For LaAlO3 (cubic perovskite), which biaxial strain in the (001) plane gives a volume per atom of 11.20 Å³, to within 0.03 Å³? Calculations with PBE, run in VASP 6.6.1, will tell us. The runs are restricted to -2, -1, 0, +1 and +2 %, and no other settings can be used.

Starting at 0 %, we obtain 11.07 Å³. Our value is too low. It is known that stretching a crystal usually gives it more volume, so the search continues with +1 %. This gives 11.21 Å³. As this falls within the tolerance, we stop the search, having made two runs in total.